For SiC2N4 (Pn-3m), we look for the pressure that gives a volume per atom of 20.66 Å³, accepting a deviation of 0.04 Å³. The runs are done with VASP 6.6.1 at the PBEsol level. For this question, only the settings 0, 1, 2, 3 and 4 GPa are open to us in the runs.

Run 1 is made at 0 GPa. Result: 21.20 Å³. Known from physics: pressure lowers the volume per atom. With the current value too high, the search moves to 1 GPa and obtains 21.00 Å³. A straight line through the two latest points gives about 2.7 GPa. We run the nearest available setting, 3 GPa, and get 20.64 Å³. The target is reached within the tolerance after three runs, and the search is complete.